This experiment determines, with r2SCAN in VASP 6.6.1, the thickness of a film with (10-10) faces at which MgTe (wurtzite) has a minimum direct gap within 0.02 eV of 3.53 eV. Calculations can be carried out at the following settings only: 4, 7.9, 11.9 and 15.8 Å.

The first run is made at 15.8 Å and gives 3.06 eV. Since the result at the extreme setting was already too low, the search continues on the one remaining side with 7.9 Å, which gives 3.11 eV. The change was in the right sense but too small. A run further along, at 4 Å, yields 3.52 eV. This is within the tolerance, and the search ends.